The task was to determine the biaxial strain in the (10-10) plane that brings the mean nearest-neighbour distance of InTlN2 (P3m1) to 2.2026 Å within 0.0010 Å. I used PBEsol in VASP for this. Please keep in mind that the runs are restricted to -1, 0, +1 and +2 %.

I began at 0 %, which gave 2.1874 Å. With the result too low, I relied on the fact that stretching a crystal usually moves its atoms apart. That points towards +1 %, which gave 2.1952 Å. A linear estimate based on the last two runs gives about +1.9 %, so I took the nearest available setting, +2 %. It gave 2.2028 Å. With this result the target is met within the tolerance, after three runs.